Selecting from crystals that contain fluorine by minimum direct gap

Out of 15 crystals that contain fluorine, one with a minimum direct gap of 2.8 eV is sought, within 0.3 eV. Each candidate is calculated in turn with HSE06@PBE in GPAW 26.7.0. Before these calculations, the structures had been relaxed with r2SCAN. The known mean atomic masses of the candidates are listed below.

| candidate | structure | mean atomic mass (u) |
|---|---|---|
| GaF3 | R-3c | 31.7 |
| Rb2SiF6 | Fm-3m | 34.8 |
| InF3 | ReO3 type | 43.0 |
| Rb2KInF6 | Fm-3m | 43.9 |
| RbF | rock salt | 52.2 |
| NaBiF4 | R-3m | 51.3 |
| Tl3SeO4F | I4/mcm | 86.1 |
| SrClF | P4/nmm | 47.4 |
| NaCdCO3F | P-6m2 | 30.6 |
| LiAsF6 | R-3 | 24.5 |
| Ca4Cl5F3 | P-43m | 32.9 |
| NaMgF3 | cubic perovskite | 20.9 |
| Ba2NF | R-3m | 76.9 |
| K2PtF4 | P4/mmm | 49.9 |
| CaF2 | Pnma | 26.0 |

In crystals that contain fluorine, as earlier results show, the minimum direct gap mostly falls as the mean atomic mass rises: a higher mean atomic mass goes with a smaller minimum direct gap. This guides the search.

LiAsF6 is calculated first. The result is 8.2 eV. Too high. The search moves to a higher mean atomic mass and takes Ba2NF (76.9 u). Its result is 2.0 eV. Since the value is too low, RbF is chosen next for its lower mean atomic mass, 52.2 u. It gives 7.9 eV. Given the rule of the search and the results of three runs, the wanted mean atomic mass should be between 52.2 u and 76.9 u. No candidate that has not yet been tried has a value in that span, so the search ends without a match. The best result was 2.0 eV, for Ba2NF.